Question: which of 8 crystals of four elements has a maximum zone-centre phonon frequency without LO shift of 233 cm⁻¹, within 8 cm⁻¹? The maximum zone-centre phonon frequency without LO shift is calculated one candidate at a time with PBEsol in GPAW 26.7.0. The table lists the volume per atom of each candidate, taken from earlier calculations.

| candidate | structure | volume per atom (Å³) |
|---|---|---|
| Cd2HgTe2Se | I-4m2 | 32.05 |
| MgScS2I | I-4m2 | 26.24 |
| Cs2HgSnTe4 | I-42m | 37.95 |
| Ca3Ag3AsP2 | P-62m | 19.71 |
| K2CuBiCl6 | Fm-3m | 26.97 |
| TaAlCuAg | P4mm | 15.00 |
| Al2Cu2SeS3 | C2 | 18.93 |
| GaIn2Sb2As | Imm2 | 30.17 |

The choice of candidates follows a trend seen earlier for crystals of four elements. Those with a larger volume per atom mostly have a lower maximum zone-centre phonon frequency without LO shift. The search starts at MgScS2I, which gives a maximum zone-centre phonon frequency without LO shift of 377 cm⁻¹. To bring the value down, Cs2HgSnTe4 is chosen for its larger volume per atom (37.95 Å³). Result: 185 cm⁻¹. The result is too low. Moving to a smaller volume per atom, GaIn2Sb2As at 30.17 Å³ gives 221 cm⁻¹. A straight line through the last two results puts the target at a volume per atom of about 27.58 Å³. Nearest remaining: K2CuBiCl6 (26.97 Å³), which gives 290 cm⁻¹. After four runs, no crystal was found. The search rule and the results point to a volume per atom from 26.97 Å³ to 30.17 Å³. No remaining candidate lies in that window. Closest so far: GaIn2Sb2As, with 221 cm⁻¹.